The transverse strain of TiO2 (P3_121) should come to 0.354 %, within 0.060 %. I search over the strain along [0001] under uniaxial stress, with PBE in Quantum ESPRESSO 7.5. The available settings are -1.5, -0.75, +0.75 and +1.5 %, and nothing in between.

At +1.5 % the result is -0.646 %. So far the result is too low. I know that a crystal that is stretched in one direction usually shrinks across it. That points to +0.75 %, and there I got -0.322 %. A straight line through the last two runs reaches the target at about -0.81 %. The nearest setting available is -0.75 %, which gives 0.320 %. This is close enough to 0.354 %. The search ends after three runs.

Below are all runs, in the order in which I ran them.

| strain (%) | transverse strain (%) |
|---|---|
| 1.5 | -0.646 |
| 0.75 | -0.322 |
| -0.75 | 0.320 |